At which pressure does the band gap of Na2O (antifluorite) reach 2.461 eV, within 0.050 eV? Calculations with PBE+D3 in CP2K answer this. The available runs use 0, 5, 10 and 15 GPa, and nothing lies in between.

The search begins at 0 GPa, which gives 2.033 eV. The search starts at the end of the available range, but the value there is too low. As a result, every remaining candidate lies on one side, and 5 GPa comes next. It yields 2.435 eV. That is close enough to the target of 2.461 eV, and the search ends here.